# Screening crystals that contain tantalum for a target band gap

This search looks for a crystal with a band gap of 4.379 eV, within 0.100 eV, among 11 crystals that contain tantalum. Each candidate is calculated separately with HSE06@PBE as implemented in GPAW. The crystal structures had been relaxed beforehand with PBE+D3(BJ). Known values of the mean atomic mass are available for all candidates and are given in the following table.

| candidate | mean atomic mass (u) |
|---|---|
| TaSbCl8 (P2) | 58.63 |
| TaAsBr8 (P2/m) | 89.51 |
| TaAsCl8 (P2) | 53.95 |
| TaAsF8 (Cmmm) | 40.79 |
| TaF5 (I4/m) | 45.99 |
| Ta2Se5 (Pmmn) | 108.11 |
| YTaBr5Cl3 (P1) | 77.57 |
| YTaBr3Cl5 (P1) | 68.68 |
| TaSbF8 (Cmmm) | 45.47 |
| Ta2Mo2O11 (R-3m) | 48.65 |
| KYTaInO6 (P4mm) | 51.98 |

Within crystals that contain tantalum, earlier results associate a higher mean atomic mass mostly with a smaller band gap, which guides the choice.

1. The first calculation, for KYTaInO6, gives 3.914 eV.
2. The result is too low. The next candidate therefore has a lower mean atomic mass: TaF5, at 45.99 u, which gives 7.552 eV.
3. A straight line through the last two results places the target at a mean atomic mass of about 51.21 u. Of the remaining candidates, Ta2Mo2O11 comes closest, at 48.65 u, and gives 4.359 eV.

With this result the target of 4.379 eV is met within the tolerance, and the search among the crystals ends here.